Out of 12 crystals of space group P3m1 that contain sulfur, one with a minimum optical phonon frequency of 19 cm⁻¹ is wanted, within 1 cm⁻¹. The minimum optical phonon frequency of each candidate is calculated separately, with MACE-MPA-0 in MACE. Previous calculations provide the bulk modulus for all candidates, summarised here.

| candidate | bulk modulus (GPa) |
|---|---|
| Zn5CdSe3S3 | 58.2 |
| Mg2HgS3 | 53.5 |
| Hg2SeS | 42.6 |
| ZnSiCS | 110.7 |
| Zn4TeSeS2 | 54.4 |
| ZnCu3S4 | 72.9 |
| Ca2CdHgS4 | 40.2 |
| Pb6Te2Se3S | 42.0 |
| Zn5HgTeS5 | 59.0 |
| Zn2Cd4Se5S | 46.1 |
| MgCd2SeS2 | 48.4 |
| GaCuSO | 81.2 |

Earlier results for crystals of space group P3m1 that contain sulfur show that those with a higher bulk modulus mostly have a higher minimum optical phonon frequency. This guides the choice of candidates. A first calculation for Zn4TeSeS2 gives a minimum optical phonon frequency of 37 cm⁻¹. This is too high, so the next candidate has a lower bulk modulus: Ca2CdHgS4, whose bulk modulus is 40.2 GPa. It gives 16 cm⁻¹. A linear estimate puts the target at a bulk modulus of about 42.2 GPa. Of the remaining crystals, Pb6Te2Se3S comes closest with 42.0 GPa, and its calculation gives 19 cm⁻¹. The result lies within the tolerance, which makes this the crystal the search set out to find.